The task is to find which of 12 crystals that contain sulfur has a longitudinal speed of sound of 5.0 km/s, within 0.1 km/s. We calculate the longitudinal speed of sound one candidate at a time with PET-MAD-S 1.6 in UPET.

The table below lists the volume per atom of each candidate from earlier calculations.

```
candidate,volume per atom (Å³)
Nb2SeS (P-6m2),16.593
MgZn2Cd3S6 (P3m1),22.928
GeSnSeS (P4/mmm),23.710
Ga2CuAsS2 (I-4m2),20.102
Zn3CdSeS3 (Pm),21.731
Li2S3 (Cmc2_1),18.947
LaPb2PS6 (C2/m),24.058
Na2Mg2CS (P4mm),18.235
Zn2AlAgSe3S (Cm),22.784
Mg2ZnCdS4 (I-42m),22.448
GeSn2S3 (P-3m1),23.073
TiSO4 (Cmmm),10.018
```

For crystals that contain sulfur, earlier results link a larger volume per atom to a lower longitudinal speed of sound in most cases, and the search follows this trend.

The search begins with GeSnSeS. Its longitudinal speed of sound comes out at 4.2 km/s.

Too low. The next choice is Zn3CdSeS3, with a smaller volume per atom of 21.731 Å³, and it returns 4.7 km/s.

A linear estimate places the target at about 20.544 Å³ in volume per atom, so we run Ga2CuAsS2, whose volume per atom of 20.102 Å³ is nearest. The result is 5.0 km/s.

That result matches the target within the tolerance, and this crystal is the one the search looks for.